Screening crystals that contain aluminium by their Debye temperature

Here 11 crystals that contain aluminium are checked one at a time for a Debye temperature of 460.9 K, to within 10.0 K, using PBE in the unnamed plane-wave code. We have the volume per atom for all candidates from earlier calculations. They are listed here.

```
candidate          volume per atom (Å³)
YScAl2O6 (P-3m1)                  11.29
AlIn2N3 (Cmc2_1)                  14.03
Al4SbAsP2 (R3m)                   23.64
Al6SbAs3P2 (Cm)                   23.55
Al5GaP6 (P31m)                    20.89
TiAlCo2 (P4/mmm)                  12.43
AlGa2InAs4 (Cm)                   25.03
Sc4AlN5 (I4/mmm)                  10.98
Al2FeCo (Heusler)                 11.69
Al4SbAs2P (Amm2)                  24.37
Sc2AlInO6 (R3)                    11.38
```

We can use a trend seen before in crystals that contain aluminium: a larger volume per atom mostly comes with a lower Debye temperature. It points to the next candidate.

First up is TiAlCo2, with a Debye temperature of 539.1 K.

That is too high, so next is a crystal with a larger volume per atom. This is AlIn2N3, at 14.03 Å³, and it gives 467.4 K.

This crystal meets the target, and we stop.